### Biaxial strain in the (11-20) plane needed to reach a target mean nearest-neighbour distance in MgSiO3 (R-3)

The task is to find the biaxial strain in the (11-20) plane at which MgSiO3 (R-3) has a mean nearest-neighbour distance of 1.7840 Å, to within 0.0020 Å. The calculations use r2SCAN in VASP 6.6.1. Keep in mind that runs exist only for -3, -1.5, 0, +1.5 and +3 %, so the answer must be one of these settings.

The first run, at +3 %, gives 1.8225 Å.
The value so far is too high. Since stretching a crystal usually moves its atoms apart, the next setting to try is +1.5 %, which gives 1.8161 Å.
Going on in the same direction, the next calculation is at 0 %. It gives 1.8098 Å.
The last step went the right way but not far enough, so the next run goes further, to -3 %. It gives 1.7844 Å.
Since this lies within the tolerance, the search is finished.

Each run mentioned above appears in the table below, listed in the order of execution.

```
strain (%)  mean nearest-neighbour distance (Å)
3                                        1.8225
1.5                                      1.8161
0                                        1.8098
-3                                       1.7844
```